To pin down the biaxial strain in the (100) plane at which AuRuGe2 (Pmn2_1) had an in-plane stress of -2.2 GPa, within 0.2 GPa, a series of PBEsol runs was made in SIESTA. Only a fixed set of settings was available for the simulations: -2, -1, +1 and +2 %.

The first run, at +2 %, gave 0.7 GPa. With the current value too high, the search drew on a basic fact: more stretching needs more tensile stress. Following it, the next run was made at -1 % and gave -0.9 GPa.

The change was in the right direction but too small, so -2 % was tried next and gave -2.3 GPa. This matched -2.2 GPa closely enough, and the search was complete. The runs, interpolated, placed exactly -2.2 GPa near -1.93 %.